# Locating a chosen density of states near the Fermi level among crystals of space group C2/m

Among 10 crystals of space group C2/m, we look for one whose density of states near the Fermi level comes to 0.332 states/eV per atom, allowing 0.040 states/eV per atom. The density of states near the Fermi level is obtained with optB86b-vdW in VASP 6.6.1, candidate by candidate. The structures used here are those obtained from a preceding relaxation with PBE.

The table below lists the mean atomic mass of each candidate, which is already known.

| candidate | mean atomic mass (u) |
|---|---|
| Cu2H | 42.7 |
| Ga2Ni3Sn2 | 79.0 |
| MnNi2Pt | 91.9 |
| Ta2H | 121.0 |
| V2H | 34.3 |
| Al6CuRu2 | 47.5 |
| FeNi2Pt | 92.1 |
| CoGe | 65.8 |
| CoNi2Pt | 92.8 |
| VWSi4 | 57.9 |

Within crystals of space group C2/m, earlier results show the density of states near the Fermi level mostly rising as the mean atomic mass does, so that a higher mean atomic mass points to a higher density of states near the Fermi level. This guides the selection. We begin with MnNi2Pt, which gives 1.186 states/eV per atom. This is too high, so a crystal with a lower mean atomic mass comes next: Cu2H, with 42.7 u. It gives 0.157 states/eV per atom. A linear estimate from the two latest results places the target near a mean atomic mass of 51.1 u. Among the remaining candidates, Al6CuRu2 (47.5 u) is closest, and its result is 0.218 states/eV per atom. The result lies below the target. The next candidate therefore has a higher mean atomic mass, namely VWSi4 at 57.9 u, and gives 0.338 states/eV per atom. Here the target of 0.332 states/eV per atom is met, and the crystal in question has been found after four runs.